This record addresses the following question: at which biaxial strain in the (001) plane does the mean nearest-neighbour distance of Ba2HfTiO6 (P4/mmm) reach 2.154 Å, within 0.001 Å? The answer is determined by calculations with PBEsol in the unnamed plane-wave code. The search is restricted to the computed settings, namely -1.5, -0.75, 0, +0.75 and +1.5 %.

A first calculation at 0 % gives 2.165 Å.

As stretching a crystal usually moves its atoms apart, and the value obtained so far was too high, the search continued with -1.5 %. The result was 2.154 Å. This meets the target: at -1.5 %, the value is 2.154 Å.